Which of 15 crystals that contain germanium has an effective electron mass of 0.130 mₑ, to within 0.020 mₑ? Candidates are calculated one after another with MS2 in VASP. Relaxation of the crystal structures had been carried out beforehand with PBEsol. Previous calculations give the following values of the band gap for the candidates.

| candidate | band gap (eV) |
|---|---|
| MgGeN2 (P3m1) | 0.3 |
| Zr3GeO8 (C2/m) | 2.6 |
| GeSn3O8 (C2/m) | 1.3 |
| Ge5SnN8 (Pm) | 1.8 |
| Ge2SiN4 (P2_1/m) | 3.1 |
| Hf3GeO8 (C2/m) | 2.7 |
| HfSi2GeO8 (I-4m2) | 1.9 |
| TiGe2O6 (C2) | 4.5 |
| Ge2SnN4 (P2_1/m) | 1.4 |
| SiGe2SnO8 (Immm) | 2.3 |
| HfSi4GeN8 (Pm) | 3.0 |
| GeO2 (P3_121) | 3.8 |
| MgGeN2 (Pna2_1) | 3.0 |
| GeSn5N8 (Pm) | 0.5 |
| Si3GeO8 (C2/m) | 4.5 |

Previous results for crystals that contain germanium suggest that the effective electron mass is mostly larger when the band gap is larger, and the candidates are chosen accordingly.

The search begins with GeO2, for which the calculated effective electron mass is 0.400 mₑ. Too high, so Zr3GeO8 is tried next, with a smaller band gap of 2.6 eV. Its result is 0.621 mₑ. The result for Zr3GeO8 moved away from the target, contrary to the rule of thumb, which shows that the band gap alone does not decide the outcome. The search continues. With the value too high, MgGeN2 (P3m1) is chosen next for its smaller band gap of 0.3 eV. The calculation returns 0.117 mₑ. This lies within the tolerance around the target of 0.130 mₑ, so this crystal is the one sought. The search required three runs.